Data for crystals that contain lead: locating a given Debye temperature

This section records a search among 10 crystals that contain lead for one with a Debye temperature of 376 K, with a tolerance of 10 K. Candidates are calculated one after another with PBEsol using VASP 6.6.1.

Previous calculations give the mean nearest-neighbour distance for each of the candidates. These values are set out in the table that follows.

```
candidate           structure  mean nearest-neighbour distance (Å)
Mg8GePb3                Pm-3m                                2.857
NaPb                   P4/mmm                                3.330
CaPb3              Cu3Au type                                3.441
CdPbF4                 P4/mmm                                2.399
Co3PbN                  Pm-3m                                2.089
MgAl4PbO8               F-43m                                1.971
CdPb3Te2Se2               R3m                                3.026
BaNb2PbO6               Fm-3m                                2.195
SiPbC2                   P3m1                                2.001
PbBiO3       cubic perovskite                                2.336
```

For crystals that contain lead, previous results indicate that the mean nearest-neighbour distance and the Debye temperature tend to move in opposite directions, a larger mean nearest-neighbour distance mostly accompanying a lower Debye temperature. The next candidate is chosen with this in mind.

Beginning with CdPbF4, the result is 251 K. That falls short, so the next candidate is MgAl4PbO8, with a smaller mean nearest-neighbour distance of 1.971 Å. The calculation gives 452 K. Joining the last two results by a straight line gives a mean nearest-neighbour distance of about 2.133 Å for the target. Co3PbN, with 2.089 Å, is the closest of those remaining and gives 370 K. The search therefore ends here, after three runs, with this crystal as the answer.